Our target is a mean nearest-neighbour distance of 2.3271 Å for Co2RuSi6 (P-3m1), with a tolerance of 0.0010 Å. The setting we vary is the strain along [0001] under uniaxial stress, and each run uses MACE-MPA-0 in MACE. Runs are limited to -3, -1.5, 0, +1.5 and +3 %, and no other setting can be chosen.

Our first setting is -3 %. The result is 2.3150 Å.

The next run uses 0 %. It was chosen because the value so far is too low and because stretching a crystal usually moves its atoms apart. The result is 2.3265 Å.

The result is within the tolerance, which ends the search.